We searched for the biaxial strain in the (0001) plane that brings the minimum optical phonon frequency of Sb (R-3m) to 120 cm⁻¹ within 1 cm⁻¹, using MACE-MPA-0 in MACE 0.3.16. The calculations are limited to -1, 0, +1 and +2 %.

A first calculation at +2 % yields 115 cm⁻¹.
With the first run at an extreme setting and its value too low, the search can only continue to one side. +1 % gives 120 cm⁻¹.
The target, 120 cm⁻¹, is met within tolerance, and the search ends.